I searched for the share of S replaced by Te that gave Cd6SeS5 (Cm) a density of 5.63 g/cm³ within 0.04 g/cm³, calculating each setting with Stillinger-Weber in LAMMPS. Runs were possible at 0, 20, 60, 80 and 100 % and at no other settings.

At 0 %, the first result was 5.00 g/cm³. The result from the first run, made at an end setting, was too low. Because no setting existed past that end, the search could only continue in one direction, and 20 % gave 5.23 g/cm³. Drawing a straight line through the last two results put the target at roughly 55 %, so I ran the closest available setting, 60 %. It gave 5.60 g/cm³. That was within the tolerance of the target, so the search stopped there.